The aim is to find, among 9 crystals that contain copper, one whose formation energy equals -0.49 eV/atom within 0.04 eV/atom. Candidates are calculated one at a time with PET-MAD-S 1.6, using UPET.

The mean nearest-neighbour distance of each candidate is known from earlier calculations and is listed below.

```json
[
  {"candidate": "ZrHf2TiCu4Si8 (I4mm)", "mean nearest-neighbour distance (Å)": 2.5078},
  {"candidate": "ZnGaCuSb2 (Pmmm)", "mean nearest-neighbour distance (Å)": 2.6797},
  {"candidate": "GaCuTe2 (P4/mmm)", "mean nearest-neighbour distance (Å)": 2.8231},
  {"candidate": "ZnCu2SnSe3S (P1)", "mean nearest-neighbour distance (Å)": 2.3648},
  {"candidate": "ScCuTe2 (I-42d)", "mean nearest-neighbour distance (Å)": 2.6552},
  {"candidate": "Mg2CuAuF6 (Fm-3m)", "mean nearest-neighbour distance (Å)": 2.1090},
  {"candidate": "CuAgSn (R3m)", "mean nearest-neighbour distance (Å)": 2.6889},
  {"candidate": "TaCu3Se2S2 (Cmm2)", "mean nearest-neighbour distance (Å)": 2.3495},
  {"candidate": "CuAg3I4 (P-43m)", "mean nearest-neighbour distance (Å)": 2.6991}
]
```

The choice of candidates follows a trend from earlier results for crystals that contain copper: a larger mean nearest-neighbour distance mostly comes with a higher formation energy. The first candidate is CuAg3I4, with a calculated formation energy of -0.39 eV/atom. The value is too high. We therefore turn to ZnGaCuSb2, whose mean nearest-neighbour distance is smaller at 2.6797 Å, and obtain 0.22 eV/atom. Against the rule of thumb, ZnGaCuSb2 leads away from the target, indicating that the mean nearest-neighbour distance alone does not decide the result. We continue the search. Since the result exceeds the target, the next candidate has a smaller mean nearest-neighbour distance. This is ZrHf2TiCu4Si8 (2.5078 Å), which gives -0.48 eV/atom. ZrHf2TiCu4Si8 meets the target with -0.48 eV/atom, after three runs.